### Tuning the surface energy of TaSi2 (P6_222) by thickness of a film with (0001) faces

For TaSi2 (P6_222), we want the thickness of a film with (0001) faces at which its surface energy equals 2.408 J/m² within 0.003 J/m². Runs with PBE in CP2K settle this. The settings available for the runs were 4.4, 6.6, 8.8 and 11 Å, and no others.

At 8.8 Å, the first calculation gives 2.415 J/m². The value is above the target. With only one run we cannot tell which direction helps, so we try 11 Å as well, which gives 2.437 J/m².

The last step went the wrong way, so we go to the other side, to 4.4 Å. It gives 2.230 J/m². Since the results at 4.4 Å and 8.8 Å bracket the target, the next run is at 6.6 Å, in between. The result is 2.408 J/m². With this result inside the tolerance, we can stop the search.